The search covers 12 crystals of space group P3m1, with a transverse speed of sound of 3.19 km/s, within 0.10 km/s, as the aim. One candidate at a time is calculated with PBEsol in GPAW 26.7.0.

The volume per atom of each candidate, known from earlier calculations, is listed below.

<table>
<tr><th>candidate</th><th>volume per atom (Å³)</th></tr>
<tr><td>Zn3Te2Se</td><td>25.95</td></tr>
<tr><td>MnFeNi</td><td>10.27</td></tr>
<tr><td>Al3Ga3SbAs5</td><td>23.91</td></tr>
<tr><td>Zn3Cd3Se5S</td><td>24.54</td></tr>
<tr><td>Si2Ge3Sn</td><td>23.66</td></tr>
<tr><td>AlIn2Sb3</td><td>32.52</td></tr>
<tr><td>Ge3Sn2C</td><td>22.26</td></tr>
<tr><td>NbWSiC</td><td>12.98</td></tr>
<tr><td>B2SbAs</td><td>15.64</td></tr>
<tr><td>MgZnHgTe3</td><td>31.80</td></tr>
<tr><td>CsTiTlH6</td><td>14.58</td></tr>
<tr><td>Sc2CS</td><td>19.39</td></tr>
</table>

Among crystals of space group P3m1, a larger volume per atom has mostly come with a lower transverse speed of sound in earlier results, which guides the selection.

For Sc2CS, the first candidate, the transverse speed of sound comes out as 2.62 km/s. Since the result is too low, CsTiTlH6 is taken next, with its smaller volume per atom of 14.58 Å³. It gives 1.52 km/s. For CsTiTlH6, the result departs from the target despite the rule of thumb. The volume per atom is evidently not the only factor, and the search proceeds. Since the result is too low, MnFeNi is taken next, with its smaller volume per atom of 10.27 Å³. It gives 4.05 km/s. A straight line through the two latest results suggests a volume per atom near 11.74 Å³. The remaining crystal closest to it is NbWSiC (12.98 Å³), with a result of 3.14 km/s. This crystal is therefore the one sought, found after four runs.